Question: which of 13 crystals of space group I4/mmm has a Fermi velocity of 5.870 ×10⁵ m/s, within 0.300 ×10⁵ m/s? Method: LDA (VWN) in FLEUR MaX-R8.1, one candidate per run. Before these calculations, each structure had been relaxed with PBEsol. Known values of mean atomic mass for the candidates:

| candidate | mean atomic mass (u) |
|---|---|
| ZrAu2 | 161.72 |
| Rb | 85.47 |
| WAs2 | 111.23 |
| Co2NiAg | 71.11 |
| Au3Pd | 174.33 |
| YAu2 | 160.95 |
| CoCu2 | 62.01 |
| VRh2Sn | 93.87 |
| TiH2 | 16.63 |
| TaAl3 | 65.47 |
| WGe2 | 109.70 |
| FeCo2Ni | 58.10 |
| InHg2 | 172.00 |

For crystals of space group I4/mmm, the mean atomic mass and the Fermi velocity mostly rise together. Earlier results show this. The choice of the next candidate follows it. The first run is for Au3Pd. Its Fermi velocity is 9.163 ×10⁵ m/s. The result is above the target. The next candidate should have a lower mean atomic mass. WAs2, at 111.23 u, gives 5.684 ×10⁵ m/s. The crystal meets the target. No further candidates are needed.